My aim was a crystal with a mean nearest-neighbour distance of 2.4614 Å, within 0.0200 Å, chosen from 13 crystals that contain arsenic. I calculated each candidate's mean nearest-neighbour distance in turn with PET-OMat-S in UPET 0.3.1. Here is the mean atomic mass of each candidate, known in advance:

| candidate | mean atomic mass (u) |
|---|---|
| Al5AsP4 (I-4) | 33 |
| GaIn3As2N2 (Fmm2) | 74 |
| GaBAs2 (P3m1) | 58 |
| Sc2AsPO8 (I-4m2) | 27 |
| GaIn5Sb5As (Cm) | 111 |
| AlIn4As3P2 (R3m) | 77 |
| MnAuAs (P4/nmm) | 109 |
| ZrAs (rock salt) | 83 |
| Ga4As3P (R3m) | 67 |
| LaMnFeIr2As12 (P-1) | 90 |
| LiNd2AgAs4 (P-4m2) | 88 |
| KMnAs (P4/nmm) | 56 |
| Ga2InAsP2 (I-4m2) | 65 |

To pick the next candidate, I leaned on a pattern seen in earlier results for crystals that contain arsenic: where the mean atomic mass is higher, the mean nearest-neighbour distance is mostly larger as well.

First up is GaIn5Sb5As, with a mean nearest-neighbour distance of 2.7672 Å. That is too high, so next comes a crystal with a lower mean atomic mass: ZrAs, with 83 u. It gives 2.7351 Å. The value is too high, so the next candidate has a lower mean atomic mass: GaBAs2, at 58 u, giving 2.2217 Å. A linear estimate points to a mean atomic mass of roughly 70 u. Among the remaining crystals, Ga4As3P is closest at 67 u, and its result is 2.4478 Å. With this, the search is over: this crystal is the one I was after.